Of 16 germanium-doped crystals, one with a substitution energy of 7.11 eV, within 0.10 eV, is sought. Each candidate is calculated in turn with LDA in VASP. The table lists the change in volume per atom of each candidate as obtained in earlier calculations.

```
candidate   crystal structure                      defect  change in volume (%)
CeOs4P12                 Im-3  Ge-doped, cell of 34 atoms                   0.7
PdPtSi2                Pmn2_1  Ge-doped, cell of 32 atoms                   0.5
Ga3As2N                  P3m1  Ge-doped, cell of 24 atoms                  -0.2
TiMoSi2                  Pmm2  Ge-doped, cell of 32 atoms                   0.5
AlIn2Sb2As               Imm2  Ge-doped, cell of 30 atoms                   0.6
BeSnAs2                   R3m  Ge-doped, cell of 28 atoms                   0.0
Hf2Ru2AsP                 P-6  Ge-doped, cell of 36 atoms                   0.1
GaAlN2                  P-4m2  Ge-doped, cell of 32 atoms                   5.3
AlNi                CsCl type  Ge-doped, cell of 32 atoms                   0.1
LiAsO3                    R-3  Ge-doped, cell of 40 atoms                   0.1
AlB3As2P2                 R3m  Ge-doped, cell of 32 atoms                  -0.8
Ag2SiTeO6                  R3  Ge-doped, cell of 40 atoms                   1.1
Al3As2P                  Imm2  Ge-doped, cell of 30 atoms                   1.0
Li4HgRh2Si                R3m  Ge-doped, cell of 32 atoms                   0.7
GaIn5P6                    Pm  Ge-doped, cell of 24 atoms                  -0.7
AlInSbAs                 P3m1  Ge-doped, cell of 36 atoms                  -1.5
```

Trend for germanium-doped crystals from earlier results: larger change in volume per atom, mostly higher substitution energy. The candidates are chosen accordingly.

First, Ge-doped AlB3As2P2. Result: 0.49 eV.

Below the target, so the choice moves to a larger change in volume per atom. Ge-doped GaAlN2 (5.3 %) gives 7.17 eV.

This crystal is the one sought, and the search ends.